Of 9 crystals that contain iron, which reaches a net spin moment per atom of 0.510 μB (tolerance 0.020 μB)? Each candidate is calculated in turn with PBE in VASP.

Earlier calculations give the following mean nearest-neighbour distance for the candidates.

```
candidate           mean nearest-neighbour distance (Å)
FeNi3CuPt3 (P-4m2)                                 2.59
TlFe3S3 (P6_3/m)                                   2.43
CaFe4HgO8 (R3m)                                    1.99
FeCo (C2/m)                                        2.44
Fe3CoNi2P3 (Amm2)                                  2.22
AlFeN2O8 (C2)                                      1.46
Fe2RuBiO6 (R3)                                     2.00
LuAlFeO4 (R3m)                                     1.95
BaFeCO2 (P4/mmm)                                   2.14
```

Guide for the search: in crystals that contain iron, earlier results pair a larger mean nearest-neighbour distance mostly with a larger net spin moment per atom.

Starting with TlFe3S3, the net spin moment per atom comes out as 0.857 μB. The result is too high. The next candidate is Fe3CoNi2P3, with a smaller mean nearest-neighbour distance of 2.22 Å. It gives 0.517 μB. That matches the target within tolerance. The search ends with this crystal.